# On the strain along [0001] under uniaxial stress needed for a given mean nearest-neighbour distance in AlGaO3 (R-3)

At which strain along [0001] under uniaxial stress does the mean nearest-neighbour distance of AlGaO3 (R-3) reach 1.898 Å, within 0.001 Å? Calculations with PBE in Quantum ESPRESSO answer this. Runs could be performed at -1.2, 0, +1.2 and +2.4 % and at no other settings.

A first calculation at 0 % gives 1.901 Å. Here the value was too high, and stretching a crystal usually moves its atoms apart. The next setting chosen on that basis was -1.2 %, giving 1.898 Å. Since this is within the tolerance of the target value, the search was complete after two runs.